### Which of the crystals of space group P4/mmm comes closest to a target density?

The task is to find, among 13 crystals of space group P4/mmm, one whose density is 4.25 g/cm³ to within 0.20 g/cm³. Each candidate is calculated in turn with PBE in the unnamed code. We already know the mean atomic mass of all candidates:

| candidate | mean atomic mass (u) |
|---|---|
| H | 1.01 |
| CsTlH4 | 56.89 |
| Bi2TeO3 | 98.93 |
| GeSn3P | 91.95 |
| Li2TiO2 | 18.75 |
| LaLuAs2 | 115.93 |
| TiSi | 37.98 |
| PtC3 | 57.78 |
| Na4TiO3 | 23.48 |
| KMgPd3 | 76.53 |
| Sr2CuSO2 | 50.47 |
| MgTiF4 | 24.69 |
| B2Te | 49.74 |

For crystals of space group P4/mmm, earlier results suggest that the density tends to be higher when the mean atomic mass is higher. We let this guide the search.

A calculation for KMgPd3 comes first and yields 5.58 g/cm³. The result is above the target. The next candidate should have a lower mean atomic mass, so we take PtC3 (57.78 u) and obtain 9.99 g/cm³. Here the guide fails, since PtC3 moved away from the target. The mean atomic mass is only part of the story, so we keep searching. Since the value is too high, we look for a lower mean atomic mass. H, at 1.01 u, gives 0.22 g/cm³. From a straight line through the last two results we estimate a mean atomic mass of 24.43 u. The nearest candidate left is MgTiF4, with 24.69 u, giving 3.79 g/cm³. The value falls short, which points to a crystal with a higher mean atomic mass. For TiSi (mean atomic mass 37.98 u) the calculation yields 4.34 g/cm³. The result fits the target of 4.25 g/cm³, so this is the crystal we wanted. In all, the search took five runs.